# Films with (110) faces screened for a given minimum direct gap

The question is which of 12 films with (110) faces has a minimum direct gap of 1.096 eV, within 0.090 eV. The minimum direct gap is calculated for one candidate at a time with PBEsol in the unnamed plane-wave code.

From earlier calculations, the following values of mean nearest-neighbour distance are available for the candidates:

```
candidate         crystal structure                    film  mean nearest-neighbour distance (Å)
MoSnO4(110)                  I4_1md                   4.7 Å                               1.8498
SnSiO4(110)                  C222_1                  15.3 Å                               1.6892
InAs(110)               zinc blende                  12.9 Å                               2.6205
Ca2Ge3O8(110)                  C2/m                  10.3 Å                               1.8913
Cu4SeO(110)                   P-43m                   6.6 Å                               1.9405
CuBSe2(110)                   I-42d                   9.3 Å                               2.1050
Th5Si5S4O16(110)                  –  13 Å, S at the surface                               1.8294
AgGaS2(110)                   I-42d                  18.0 Å                               2.3181
CuP2(110)                    P2_1/c                   3.5 Å                               2.2259
GaInP2(110)                  Pmn2_1                   7.1 Å                               2.4135
GaAlP2(110)                  Pmc2_1                  10.0 Å                               2.3160
BaSrBiCl(110)                P4/mmm                   9.9 Å                               3.2231
```

Among films with (110) faces, a larger mean nearest-neighbour distance has mostly been found together with a smaller minimum direct gap in earlier results. The choice of the next candidate was guided by this.

1. First, MoSnO4(110) is tried, giving 2.919 eV.
2. The value lies above the target, and a candidate with a larger mean nearest-neighbour distance is taken: InAs(110) (2.6205 Å), which gives 0.555 eV.
3. Fitting a straight line to the last two results gives a mean nearest-neighbour distance of about 2.4441 Å. So GaInP2(110) is next, at 2.4135 Å. Its result is 1.059 eV.

This crystal matches the target of 1.096 eV within the tolerance and is taken as the result of the search.